**A wanted effective hole mass sought among crystals that contain tellurium**

The search concerns 8 crystals that contain tellurium, of which one with an effective hole mass of 0.22 mₑ (within 0.01 mₑ) is wanted. Each effective hole mass is calculated separately with GLLB-SC in GPAW. Structures relaxed previously with PBEsol were used for these calculations.

Values of the band gap, obtained in earlier calculations, are given for each candidate in the following table.

```
candidate	band gap (eV)
BeCd2HgTe4 (Pmm2)	1.295
Zn2HgTe3 (P3m1)	0.752
Ge4Te3S (Pm)	0.440
MgCd3TeSe3 (P3m1)	1.597
Cd4Pb2Te3Se3 (P3m1)	1.231
Mg3Zn2CdTe6 (P31m)	2.300
LiGaTe2 (I-42d)	2.756
Zn3CdHgTe5 (Cm)	1.209
```

Earlier results for crystals that contain tellurium indicate that a larger band gap mostly comes with a larger effective hole mass, and the candidates are chosen with this in mind.

As the first candidate, Zn3CdHgTe5 is calculated, and its effective hole mass comes out as 0.17 mₑ. The result falls short of the target, and a candidate with a larger band gap is therefore chosen, namely BeCd2HgTe4 (1.295 eV). It yields 0.22 mₑ. The target is met by this crystal, so no further candidates are examined.